# Searching copper-doped crystals for a given change in volume per atom

Which of 10 copper-doped crystals has a change in volume per atom of -0.83 %, to within 0.08 %? The change in volume per atom is calculated with r2SCAN+D3(BJ)-ATM in the unnamed code, one candidate at a time. Each candidate has a known distance to the site's neighbours from earlier calculations. They are as follows.

| candidate | crystal structure | defect | mean distance to neighbours (Å) |
|---|---|---|---|
| Be3P2 | Ia-3 | Cu-doped, cell of 40 atoms | 2.29 |
| ZnAg2SiO4 | Pc | Cu-doped, cell of 32 atoms | 1.97 |
| CdTe | wurtzite | Cu-doped, cell of 36 atoms | 2.59 |
| NaZnP | P4/nmm | Cu-doped, +3% biaxial strain in the (001) plane, cell of 24 atoms | 2.50 |
| Mg2AlAgS4 | I-42m | Cu-doped, cell of 40 atoms | 2.31 |
| CaF2 | fluorite | Cu-doped, cell of 24 atoms | 2.27 |
| GeO2 | Pbcn | Cu-doped, cell of 24 atoms | 1.93 |
| ZnAl2O4 | spinel | Cu-doped, cell of 56 atoms | 1.95 |
| MgGeP2 | I-42d | Cu-doped, cell of 40 atoms | 2.32 |
| MgWO4 | P2/c | Cu-doped, cell of 24 atoms | 2.08 |

For copper-doped crystals, earlier results link a larger distance to the site's neighbours with a smaller change in volume per atom in most cases. That trend steers the choice of candidate. First candidate: Cu-doped ZnAl2O4. It gives 0.00 %. Too high. The next candidate should have a larger distance to the site's neighbours, so Cu-doped CaF2 (2.27 Å) is tried. It gives -1.72 %. Joining the last two points with a straight line gives a distance to the site's neighbours near 2.10 Å. Cu-doped MgWO4, with 2.08 Å, is nearest among the rest and gives -0.19 %. The search stops here without a result. The target was -0.83 %. Going by the rule and the values gathered, the distance to the site's neighbours should lie between 2.08 Å and 2.27 Å, yet no candidate still to be tried falls within those bounds. Cu-doped MgWO4 came closest, at -0.19 %.